Screening crystals with the rock-salt structure by lattice parameter a

The search covers 11 crystals with the rock-salt structure. The goal is a lattice parameter a within 0.0700 Å of 5.4157 Å, computed with SCAN in VASP for one candidate after another.

The mean atomic mass of each candidate is known in advance and given below.

\begin{tabular}{lr}
\hline
candidate & mean atomic mass (u) \\
\hline
ZrSi & 60 \\
ZnS & 49 \\
InS & 73 \\
MgS & 28 \\
BiTe & 168 \\
InBi & 162 \\
LaBi & 174 \\
YN & 51 \\
TiN & 31 \\
LaSb & 130 \\
ZrGe & 82 \\
\hline
\end{tabular}

The choice follows a trend from earlier results for crystals with the rock-salt structure: where the mean atomic mass is higher, the lattice parameter a is mostly larger as well. The first calculation, for MgS, gives a lattice parameter a of 5.1849 Å. The value is too low. Moving to a higher mean atomic mass, we take ZnS, whose mean atomic mass is 49 u, and obtain 5.0561 Å. ZnS goes against the rule of thumb, since its result lies further from the target. The mean atomic mass alone does not decide the outcome. To raise the value, the next choice has a higher mean atomic mass: InS, with 73 u, giving 5.6236 Å. A linear estimate from the last two results places the target near a mean atomic mass of 64 u. The closest candidate left is ZrSi, at 60 u, which yields 5.3892 Å. With this result, the crystal fits the target of 5.4157 Å, and no further candidates are needed. The search took four runs.